To see where the mean nearest-neighbour distance of C (diamond) comes to 1.5410 Å within 0.0007 Å, I varied the strain along [111] under uniaxial stress and calculated each case with PBEsol in ABINIT 10.8.3. Runs are possible only at -2.4, -1.2, 0, +1.2 and +2.4 %.

Starting at +1.2 %, I got a value of 1.5426 Å. The value so far was too high. Since stretching a crystal usually moves its atoms apart, I knew which side to go to, and the next run at 0 % gave 1.5409 Å. This is close enough to 1.5410 Å, and the search ended with that run.